Task: find which of 9 crystals of space group P-62m has a density of states at the Fermi level of 0.63 states/eV per atom, within 0.01 states/eV per atom. Density of states at the Fermi level is calculated one candidate at a time with r2SCAN in the unnamed plane-wave code.

Known mean atomic mass for all candidates is listed below.

| candidate | mean atomic mass (u) |
|---|---|
| Mg6Si2B | 23.65 |
| Ni6Pb2B | 86.37 |
| Ti6Si2B | 39.35 |
| Ti3Mo3SiGe2 | 67.20 |
| Ga2Ni6B | 55.82 |
| Ti3Ni3SiGe2 | 54.78 |
| Ti3W3SiGe2 | 96.50 |
| Ni6Sn2B | 66.71 |
| Ta6Si2B | 128.08 |

Earlier results for crystals of space group P-62m mostly pair a higher mean atomic mass with a higher density of states at the Fermi level. The next candidate is chosen on that basis.

The search starts with Ti3W3SiGe2: density of states at the Fermi level is 0.77 states/eV per atom. To bring the value down, Ti3Mo3SiGe2 (mean atomic mass 67.20 u, so lower) is tried: 0.78 states/eV per atom. Ti3Mo3SiGe2 does not follow the rule of thumb. Its result moved away from the target, so mean atomic mass alone does not decide. To bring the value down, Ti3Ni3SiGe2 (mean atomic mass 54.78 u, so lower) is tried: 0.63 states/eV per atom. The target is met within the tolerance, and this crystal ends the search.